### Which of the arsenic-doped crystals that contain antimony has the required gap between filled and empty levels?

Here we search 9 arsenic-doped crystals that contain antimony for a gap between filled and empty levels of 0.820 eV, allowing 0.030 eV either way. Every calculation is a PBEsol run in VASP, made for one candidate before moving on.

For each candidate the distance to the site's neighbours has been calculated before, and the values are listed in the table.

```
candidate  crystal structure                      defect  mean distance to neighbours (Å)
Al5In3Sb8                 Pm  As-doped, cell of 32 atoms                             2.57
GaInSbP                 P3m1  As-doped, cell of 32 atoms                             2.58
AlGaInSb3               P3m1  As-doped, cell of 24 atoms                             2.54
Cs3Sb2Cl9               P321  As-doped, cell of 28 atoms                             2.51
K3SbTe4                I-43m  As-doped, cell of 32 atoms                             2.56
In2SbP                 P-4m2  As-doped, cell of 32 atoms                             2.64
Al3Sb2P                 Imm2  As-doped, cell of 30 atoms                             2.49
Al3InSb4               P-43m  As-doped, cell of 32 atoms                             2.55
Ga2SbP                 P-4m2  As-doped, cell of 32 atoms                             2.50
```

Among arsenic-doped crystals that contain antimony, a larger distance to the site's neighbours has mostly gone with a smaller gap between filled and empty levels in earlier results, and this guides which candidate to try.

The search opens with As-doped In2SbP, which gives 0.000 eV. That is too low, so we turn to a crystal with a smaller distance to the site's neighbours: As-doped GaInSbP, whose distance to the site's neighbours is 2.58 Å. It gives 0.000 eV. To bring the value up, we move to As-doped Cs3Sb2Cl9, whose distance to the site's neighbours of 2.51 Å is smaller. Its result is 2.210 eV. The straight line through the last pair of results reaches the target at a distance to the site's neighbours of about 2.55 Å. We therefore take As-doped Al3InSb4, whose distance to the site's neighbours is 2.55 Å, and find 0.803 eV. So this is the crystal we were seeking, and no further candidates need be examined.